# Tuning the density of IrRu3 (P3m1) by biaxial strain in the (0001) plane

The target is a density of 15.8 g/cm³ for IrRu3 (P3m1), with a tolerance of 0.1 g/cm³. The biaxial strain in the (0001) plane is varied between runs, each calculated with r2SCAN in VASP 6.6.1. At settings other than -3.6, -2.4, -1.2 and 0 %, no runs could be done.

The calculation at 0 % serves as a starting point and gives 15.0 g/cm³. It is known that stretching a crystal usually lowers its density. With the current value too low, the search therefore moves to -1.2 %, where the result is 15.3 g/cm³.

A straight line through the last two runs reaches the target at about -3.2 %. The nearest available setting is -3.6 %, which gives 15.8 g/cm³. With this value the tolerance is met, and the search is complete.

The runs described above are listed below in the order in which they were carried out.

| strain (%) | density (g/cm³) |
|---|---|
| 0 | 15.0 |
| -1.2 | 15.3 |
| -3.6 | 15.8 |